### LaInO3 (Pnma): finding the biaxial strain in the (001) plane for a given effective hole mass

Task: determine the biaxial strain in the (001) plane for which the effective hole mass of LaInO3 (Pnma) equals 1.01 mₑ to within 0.01 mₑ, using r2SCAN calculations in VASP 6.6.1. Only -1.2, 0, +1.2 and +2.4 % may be used as settings for the runs.

Run 1 at 0 %: 1.05 mₑ.

Since the result exceeds the target and one run gives no direction, we next try -1.2 % and obtain 1.01 mₑ. That is close enough to the target, so we stop here.